**Effect of strain along [0001] under uniaxial stress on the minimum direct gap of ZnS (P6_3mc)**

At which strain along [0001] under uniaxial stress does the minimum direct gap of ZnS (P6_3mc) equal 3.47 eV, within 0.01 eV? The question is answered by HSE06@PBE calculations in GPAW 26.7.0. The crystal structures were relaxed beforehand with PBEsol, a different method from the one used for these values. The setting can take only the values -1, 0, +1 and +2 %, and no others are available for calculation.

At +1 %, the first run yields 3.37 eV. Since the value is too low and its dependence on the setting is not yet known, a further run is made at -1 %. It gives 3.47 eV. This satisfies the tolerance. In total the search comprised two runs.